Among 10 crystals that contain gallium, which one has a maximum zone-centre phonon frequency without LO shift of 369 cm⁻¹, to within 20 cm⁻¹? Each candidate is calculated in turn with PBEsol, using the unnamed code. From previous calculations we already know the bulk modulus of each candidate. These values are collected in the following table.

```
candidate	structure	bulk modulus (GPa)
Ga3Sn	Cm	52.8
Ga2O3	C2/m	169.6
TiGaRu2	P4/mmm	234.3
AlGaIn2Sb3As	Cm	50.0
Ga3AsP2	Imm2	79.5
GaP	wurtzite	84.7
GaIn3SbAs3	Amm2	52.6
Ga5SbAs3P	R3m	66.4
YAl2GaN4	Pm	163.7
AlGaS3	R-3	98.4
```

To guide the choice, we rely on earlier results for crystals that contain gallium: where the bulk modulus is higher, the maximum zone-centre phonon frequency without LO shift is mostly higher as well.

1. For AlGaIn2Sb3As, the first candidate, the calculated maximum zone-centre phonon frequency without LO shift is 322 cm⁻¹.
2. Too low. A higher bulk modulus should help, so Ga5SbAs3P is next, with a bulk modulus of 66.4 GPa. It gives 344 cm⁻¹.
3. The last two results, joined by a straight line, point to a bulk modulus near 85.0 GPa. We therefore try GaP (84.7 GPa), the nearest remaining candidate, and obtain 366 cm⁻¹.

As this falls within the tolerance, the search ends with this crystal, after three runs in total.